One at a time, 8 crystals of three elements are calculated with PET-MAD-S 1.6 in UPET until one gives an elastic constant C12 of 22.9 GPa within 3.0 GPa.

From earlier calculations, the mean nearest-neighbour distance of every candidate is already known and is given in the following table.

| candidate | structure | mean nearest-neighbour distance (Å) |
|---|---|---|
| GaB2P3 | I-4m2 | 2.0552 |
| Cd5Te4Se | I-4 | 2.7560 |
| ZnGeAs2 | I-42d | 2.4482 |
| Nb6AlIn | Pm-3 | 2.6587 |
| GaIn4Bi5 | R3m | 2.8669 |
| InAgSe2 | P4/nmm | 2.6963 |
| ZrTiC2 | P6_3mc | 2.0872 |
| SrHfO3 | cubic perovskite | 2.2282 |

Among crystals of three elements, a larger mean nearest-neighbour distance has mostly gone with a lower elastic constant C12 in earlier results. The choice of candidates follows this trend.

The first candidate, ZnGeAs2, gives an elastic constant C12 of 46.6 GPa. Since the value is too high, Nb6AlIn is tried next, having a larger mean nearest-neighbour distance of 2.6587 Å. It yields 100.0 GPa. Against expectation, Nb6AlIn moves the result away from the target, so more than mean nearest-neighbour distance is at work. The search proceeds. A larger mean nearest-neighbour distance is needed, and Cd5Te4Se (2.7560 Å) is calculated next, returning 30.1 GPa. Next is GaIn4Bi5, whose mean nearest-neighbour distance of 2.8669 Å is larger. Its result is 23.7 GPa. Since this agrees with the target of 22.9 GPa, the search ends with this crystal.